# Selecting from films with (110) faces a crystal with a chosen electron affinity

We now seek, among 10 films with (110) faces, a crystal with an electron affinity of 5.18 eV, allowing 0.10 eV. The electron affinity is obtained with PBE in GPAW for one candidate after another. The geometry of each crystal comes from an earlier relaxation with LDA, which is a different method from the one used here.

The table below lists the band gap of each candidate, as known from earlier calculations.

```
candidate      crystal structure                     film  band gap (eV)
In3AsP2(110)                   –  12 Å, As at the surface          1.063
ScAlN2(110)               P4/mmm                   12.8 Å          1.217
CsCl(110)              CsCl type                   11.2 Å          4.535
CdO(110)             zinc blende                   10.6 Å          0.415
GaPO4(110)                C222_1                    4.8 Å          4.598
ZrSnS4(110)                 Imma                    7.6 Å          0.973
In3SbP2(110)                   –  12 Å, Sb at the surface          0.417
CsTl2Cl3(110)                  –   8 Å, Tl at the surface          2.339
ZnSnP2(110)                I-42d                    7.9 Å          0.672
SiO2(110)                 C222_1                    4.3 Å          5.618
```

The choice is guided by what earlier results show for films with (110) faces: a larger band gap usually comes with a smaller electron affinity.

For CsTl2Cl3(110), the first candidate, the calculation gives an electron affinity of 3.70 eV.

This is too low, so the next candidate should have a smaller band gap: In3SbP2(110), with a band gap of 0.417 eV. It gives 3.79 eV.

To bring the value up, we move to a smaller band gap and take CdO(110), at 0.415 eV. The calculation gives 5.24 eV.

Its result lies within the tolerance of the target, so this is the crystal sought, found after three runs.